SiGe (zinc blende): determination of the share of Ge replaced by Sn that yields a specified lattice parameter a

The aim is to find the share of Ge replaced by Sn at which the lattice parameter a of SiGe (zinc blende) reaches 5.9047 Å, within 0.0200 Å. This is determined by calculations with PBE in the unnamed plane-wave code. No settings other than 0, 25, 50, 75 and 100 % are accessible in the calculations.

Starting at 25 % gave 5.7208 Å.

Being below the target, this value calls for a second run to show which way to go. At 75 %, 5.9549 Å was obtained.

As the results at 25 % and 75 % fall on either side of the target, 50 % was calculated next and gave 5.8386 Å.

Neither 50 % nor 75 % gives a result within the tolerance of the target, although 5.9047 Å lies between the two. No further settings are available between them. The best result is 5.9549 Å, obtained with 75 %, and the target corresponds to about 64 % on a straight line between the two results.